The biaxial strain in the (0001) plane at which the minimum direct gap of MgZnTe2 (P3m1) comes to 1.31 eV, within 0.01 eV, is sought. Calculations were performed with PBEsol in Quantum ESPRESSO 7.5. No settings other than -2.4, -1.2, 0, +1.2 and +2.4 % were considered in the calculations.

The search is started at -1.2 %, where 1.42 eV is obtained. The result lies above the target. To find the direction, a second run is performed at 0 %, which yields 1.38 eV. The last two runs, joined by a straight line, place the target at about +2.1 %. At +2.4 %, the nearest setting available, 1.20 eV is obtained. A linear estimate through the last two results gives about +0.9 %. The closest available setting, +1.2 %, is used next and yields 1.32 eV. The deviation from the target is within the tolerance. The search was therefore closed.